Task: find the biaxial strain in the (001) plane that gave ScAlInN3 (I4mm) a density of 5.742 g/cm³, to within 0.007 g/cm³. The calculations were done with PBEsol in Quantum ESPRESSO 7.5. Calculations were limited to the settings 0, +0.5, +1 and +1.5 %.

Starting at 0 %, we found 5.829 g/cm³. Given a value that was too high, and given that stretching a crystal usually lowers its density, the search moved to +1 %. The calculation returned 5.761 g/cm³.

According to a straight line through the two latest points, the target lay near +1.28 %. A run at +1.5 %, as close to this as possible, gave 5.726 g/cm³. The settings +1 % and +1.5 % were neighbours, and the target of 5.742 g/cm³ lay between their results. Neither result fell within the tolerance, so the search ended without a match. The closer of the two was +1.5 %, with 5.726 g/cm³. A straight line between the two results reached the target at about +1.27 %.

All runs from this exercise are collected in the following table in the order in which they were made.

\begin{tabular}{lr}
\hline
strain (\%) & density (g/cm³) \\
\hline
0 & 5.829 \\
1 & 5.761 \\
1.5 & 5.726 \\
\hline
\end{tabular}